Which value of the strain along [100] under uniaxial stress gives Zr2HfTiO8 (I-42m) the required band gap

In this exercise we ask at which strain along [100] under uniaxial stress the band gap of Zr2HfTiO8 (I-42m) reaches 3.90 eV, within 0.01 eV. We answer it with r2SCAN calculations in GPAW. Only the settings -3, -1.5, 0, +1.5 and +3 % are open to us, so we work with these.

As a starting point we take +1.5 %, which gives 3.83 eV.

The value is below the target, but a single run does not show the direction. A second run at +3 % gives 3.79 eV.

A straight line through the last two runs reaches the target at about −1.1 %. The nearest available setting is −1.5 %, and it gives 3.88 eV.

A linear estimate from the last two runs puts the target at roughly −2.5 %. The nearest setting we can use is −3 %, which gives 3.90 eV.

The result falls within the tolerance, so the search is finished after four runs.